### Finding the pressure at which TiAu (CsCl type) reaches a target density of states near the Fermi level

Calculations with AM05 in SIESTA were used to determine the pressure at which TiAu (CsCl type) attains a density of states near the Fermi level of 1.646 states/eV per atom, within 0.005 states/eV per atom. Only the settings 0, 2.5, 5 and 7.5 GPa are accessible in the present set of runs.

The first run, at 0 GPa, gives 1.740 states/eV per atom. 5 GPa was tried next, because the first run, made at the end of the range of settings, gave a value that was too high and left candidates on one side only. It gave 1.673 states/eV per atom.

A straight line through the last two runs reaches the target at about 7.0 GPa. The nearest available setting, 7.5 GPa, gives 1.645 states/eV per atom. The result agrees with the target of 1.646 states/eV per atom within the tolerance, so the search stopped here.